To find which of 11 films that contain lithium has an electron affinity of 3.6 eV within 0.1 eV, calculations with HSE06 in VASP 6.6.1 were carried out candidate by candidate. Prior to these calculations, the structures were relaxed with PBEsol.

The candidates are listed below together with their band gap, as determined in earlier calculations.

```
candidate,crystal structure,film,band gap (eV)
LiAg2Br3(100),Cmmm,8.4 Å,2.36
Li2SnN2(11-20),P-3m1,4.9 Å,1.49
Li2O(311),–,"14 Å, Li at the surface",3.90
LiTeH(110),Pmc2_1,3.7 Å,4.02
Li2Se(111),antifluorite,17.2 Å,4.03
LiMgAs(100),P4/nmm,11.8 Å,0.24
NaLi5P2(11-20),P3m1,8.6 Å,1.67
LiGaO2(001),I4_1/amd,4.3 Å,2.58
NaLi9O5(311),–,"14 Å, Na at the surface",2.39
Li2BrCl(11-20),P3m1,8.0 Å,6.53
Li3Bi(0001),P6_3/mmc,16.9 Å,1.06
```

Among films that contain lithium, a larger band gap has been found in earlier results to go mostly with a smaller electron affinity, and the choice of candidates was guided accordingly.

First, Li2SnN2(11-20) was calculated, yielding an electron affinity of 3.4 eV.

A crystal with a smaller band gap was needed after this low value, and Li3Bi(0001), at 1.06 eV, was calculated, giving 2.2 eV.

Contrary to expectation, the result for Li3Bi(0001) lies further from the target, so the band gap alone is not decisive. Further candidates were then calculated. As the value fell short of the target, LiMgAs(100), whose band gap is smaller at 0.24 eV, was calculated next and gave 3.6 eV.

The result matches the target of 3.6 eV, and the search among the crystals was ended.